Using SevenNet 0.13.0 with SevenNet-l3i5, we search for the pressure at which V4CN3 (P3m1) has a density of 4.921 g/cm³, to within 0.007 g/cm³. Runs can be done at 0, 1.5, 3 and 4.5 GPa, but not at any setting in between or beyond.

At 0 GPa, the first result is 4.873 g/cm³. The value we have is too low, and we know that pressure raises the density. That points us to 3 GPa. This run gives 4.939 g/cm³.

Drawing a straight line through the last two points puts the target near 2.2 GPa, so we run at 1.5 GPa, the closest setting available, and get 4.906 g/cm³. The target of 4.921 g/cm³ sits between the results of two neighbouring settings, 1.5 GPa and 3 GPa, but neither result is close enough. 1.5 GPa is the nearer of the two, with 4.906 g/cm³. Joining the two results with a straight line gives an estimate of about 2.2 GPa.

Here is the full list of runs, kept in the order in which we made them.

```
pressure (GPa)  density (g/cm³)
0                         4.873
3                         4.939
1.5                       4.906
```